The aim is to find, among 10 crystals of space group R-3m that contain nitrogen, a crystal whose Fermi velocity is within 0.200 ×10⁵ m/s of 7.906 ×10⁵ m/s. Each candidate is calculated in turn with PBEsol in GPAW 26.7.0. The structures had been relaxed with PBE before these calculations.

For all candidates, the mean atomic mass is known beforehand and listed below.

```
candidate  mean atomic mass (u)
Mn2BrN                       51
Hf2CN                        96
RuMoN2                       56
VMnN2                        33
Mn2NCl                       40
In2TeN                       93
Mn2HN                        31
Mn2NF                        36
VCdN2                        48
TiPbN2                       71
```

Among crystals of space group R-3m that contain nitrogen, a higher mean atomic mass has mostly gone with a higher Fermi velocity in earlier results. The choice is guided by this.

1. We start with VCdN2, whose Fermi velocity comes out as 2.012 ×10⁵ m/s.
2. This is too low, so a crystal with a higher mean atomic mass follows: In2TeN (93 u), which gives 6.945 ×10⁵ m/s.
3. Being too low, the result calls for a higher mean atomic mass. Hf2CN, with 96 u, gives 8.856 ×10⁵ m/s.

The search ended with no match. The guiding rule and the results so far place the mean atomic mass of the wanted crystal between 93 u and 96 u. No untried candidate lies in this interval. Closest result: Hf2CN, with 8.856 ×10⁵ m/s.